## Biaxial strain in the (0001) plane required for a given density of NbCrSiC (R3m)

The question is which biaxial strain in the (0001) plane brings the density of NbCrSiC (R3m) to 6.19 g/cm³, within 0.01 g/cm³. It is answered by PET-OMat-S calculations carried out with UPET 0.3.1. Runs are available at -2, -1, 0, +1 and +2 % and at no intermediate or further settings.

The run at 0 % is the first and gives 6.07 g/cm³. The result so far is too low. Since stretching a crystal usually lowers its density, the next run used -2 %, which gave 6.18 g/cm³. The result is within the tolerance, which ends the search. In total, two runs were needed.